Which of 12 crystals that contain zinc has an effective hole mass of 0.565 mₑ, within 0.050 mₑ? Candidates are calculated one by one with LDA in CP2K. For each candidate, minimum direct gap is already known from earlier calculations:

```
candidate            minimum direct gap (eV)
Zn2SeS (Cm)                            1.566
Mg3Zn2O5 (R-3m)                        2.391
ZnCd2Te2Se (Imm2)                      0.537
ZnSnO2 (I4mm)                          1.330
MgZnI2Br2 (Pmm2)                       2.249
MgZn2SnO4 (Cm)                         1.655
ZnCd3Te4 (P3m1)                        0.689
Mg2Zn2CdSe5 (I-4m2)                    1.270
Ca3ZnO4 (R-3m)                         3.531
ZnCdSn2O4 (Imm2)                       1.021
ZnCdTe2 (R3m)                          0.776
CaZnO2 (P-4m2)                         1.966
```

Earlier results on crystals that contain zinc show a trend: where minimum direct gap is larger, effective hole mass is mostly larger. Candidates are chosen with this in mind.

1. ZnCdTe2 is run first and gives 0.161 mₑ.
2. Result too low. Next candidate ZnCdSn2O4, minimum direct gap 1.021 eV, larger than before. Result 0.557 mₑ.

Target met. This crystal ends the search after two runs.